Finding the biaxial strain in the (110) plane that gives TiTaCoRu (P4mm) a chosen density

Which biaxial strain in the (110) plane gives TiTaCoRu (P4mm) a density of 10.805 g/cm³, within 0.020 g/cm³? To find out, we calculate the density with PBE in VASP at several settings. We can carry out runs at 0, +1, +2 and +3 % and at no other settings.

Starting at 0 %, we find 11.015 g/cm³. So far the value is too high. Physics gives a clear hint here: stretching a crystal usually lowers its density. Following that hint, we move to +1 % and obtain 10.900 g/cm³.

By a straight-line estimate from the two latest runs, we need about +1.8 %. The closest setting is +2 %, which gives 10.792 g/cm³. That is close enough to the target of 10.805 g/cm³, so we stop.